Tuning the lattice parameter a of SiGe2 (Imm2) by changing the pressure

Here we want to know what pressure brings the lattice parameter a of SiGe2 (Imm2) to 3.88 Å, within a tolerance of 0.01 Å. Each step is a calculation with Tersoff using LAMMPS 22 Jul 2025. Before you choose, check which settings are available. The calculations exist only for 0, 2, 4 and 8 GPa.

Starting at 0 GPa, the result is 3.95 Å. So far the value is too high. Since pressure usually shortens the lattice parameters, the next setting should lie on the side this points to, so we try 2 GPa. It gives 3.92 Å. Next, we draw a straight line through the last two points. It meets the target near 4.7 GPa, so we run at 4 GPa, the closest setting, and get 3.89 Å. Here the result matches the target of 3.88 Å within the tolerance, and the search ends.

For reference, here are all the runs from this walkthrough, listed in the order they were carried out.

```
pressure (GPa)  a (Å)
0                3.95
2                3.92
4                3.89
```